We seek the pressure at which the lattice parameter a of LiHf2SbO6 (I-42m) reaches 5.5453 Å within 0.0050 Å, using calculations with PBEsol in VASP. Computations were restricted to 0, 2, 4 and 8 GPa.

Starting at 0 GPa, the result is 5.5606 Å. The current value is too high, and pressure usually shortens the lattice parameters. Accordingly, 2 GPa is tried next and yields 5.5355 Å. No setting meets the tolerance. The target 5.5453 Å lies between the results for the neighbouring settings 0 GPa and 2 GPa, and neither is close enough. The closest is 2 GPa, with 5.5355 Å. Linear interpolation reaches the target at about 1.2 GPa.